# The density of GePbPBr (Pmn2_1) as a function of biaxial strain in the (010) plane

In this example, runs with rev-vdW-DF2 in Quantum ESPRESSO are made at different settings of biaxial strain in the (010) plane until the density of GePbPBr (Pmn2_1) lies within 0.020 g/cm³ of 6.484 g/cm³. Runs can be carried out at -2, -1, 0, +1 and +2 %, and at no other setting.

The first run, at 0 %, gives 6.335 g/cm³.
The value so far is too low. Since stretching a crystal usually lowers its density, the next setting is −2 %, which gives 6.483 g/cm³.
The target is reached within the tolerance after two runs, and the search ends here.